Which of these 10 crystals of space group P-3m1 that contain nitrogen reaches an elastic constant C11 of 379.93 GPa, within 5.00 GPa? We find out by running PBE in VASP on one candidate after another. From earlier calculations we already know the formation energy of each candidate:

```
candidate,formation energy (eV/atom)
YGa2N3,-0.459
Sc2GaN3,-1.250
YAl2N3,-1.153
ScInN2,-0.787
YIn2N3,-0.380
YScInN3,-1.076
ScAlInN3,-0.844
Li2SnN2,-0.267
LaIn2N3,-0.216
HfMoN2,-0.855
```

Earlier results give a guide for crystals of space group P-3m1 that contain nitrogen: when the formation energy is higher, the elastic constant C11 is mostly lower.

Our first calculation, for ScInN2, gives 353.19 GPa.

Below the target, so we choose HfMoN2, whose formation energy of −0.855 eV/atom is lower, and obtain 469.94 GPa.

Drawing a straight line through the two latest results, we expect the target near a formation energy of −0.803 eV/atom. We take ScAlInN3 (−0.844 eV/atom) and get 379.03 GPa.

That is within the tolerance, so the search is over.